Task: among 13 crystals of space group P4/nmm, find one whose minimum optical phonon frequency is 91 cm⁻¹, within 5 cm⁻¹. The minimum optical phonon frequency comes from r2SCAN calculations in the unnamed code, done one at a time.

Previous calculations provide the bulk modulus for all candidates:

```
candidate  bulk modulus (GPa)
TaVN                      297
ZrVN                      232
LaMgBN                     96
MoSiGe                    193
NaCdSi                     36
RuSiGe                    164
MoSiAs                    168
ThBiSe                     77
TaRuGe                    191
YTiGa                      78
LaRuC                      65
BaGa2                      28
LaZnSbSe                   40
```

The search relies on a trend seen in earlier results for crystals of space group P4/nmm. Those with a higher bulk modulus mostly have a higher minimum optical phonon frequency. The search starts with NaCdSi, which gives 83 cm⁻¹. Too low. The search moves to a higher bulk modulus and takes LaRuC (65 GPa). Its result is 41 cm⁻¹. The rule of thumb fails for LaRuC, whose result moved away from the target. The bulk modulus is only part of the picture. The search goes on. Since the value is too low, MoSiAs is chosen next for its higher bulk modulus, 168 GPa. It gives 125 cm⁻¹. A straight line through the last two results reaches the target at a bulk modulus near 126 GPa. Next is LaMgBN, closest at 96 GPa, which gives 94 cm⁻¹. This is the crystal the search was aiming for.